# Search over pressure for a specified density of Si3GeC6 (R3m)

At what pressure does Si3GeC6 (R3m) have a density of 3.78 g/cm³, within 0.01 g/cm³? This is determined by calculation, using GFN1-xTB in tblite 0.8.0. The settings that can be calculated are 0, 2, 4 and 8 GPa. Values in between cannot be run.

At 4 GPa the result is 3.69 g/cm³. Because pressure raises the density, a value that is too low points towards 8 GPa. That setting is run next and yields 3.78 g/cm³. This is within tolerance of the target, so the search ends after two runs.